# Lattice parameter a of MgO (rock salt) as a function of share of O replaced by Se

We search for the share of O replaced by Se that brings the lattice parameter a of MgO (rock salt) to 5.4584 Å ± 0.0600 Å, using HSE06 in VASP. Only 0, 25, 75 and 100 % can be used as settings for the runs.

The first run, at 0 %, gives 4.1990 Å.

At the end of the range, the first run fell short of the target. That leaves the settings on one side only. With 25 %, the result is 4.6377 Å.

By a linear estimate, the target lies at about 72 %. The next run uses 75 %, the nearest available, and gives 5.2392 Å.

The last two runs, joined by a straight line, point to about 93 %. At 100 %, the nearest setting available, the result is 5.4563 Å.

That matches the target of 5.4584 Å within the tolerance, and the search stops here.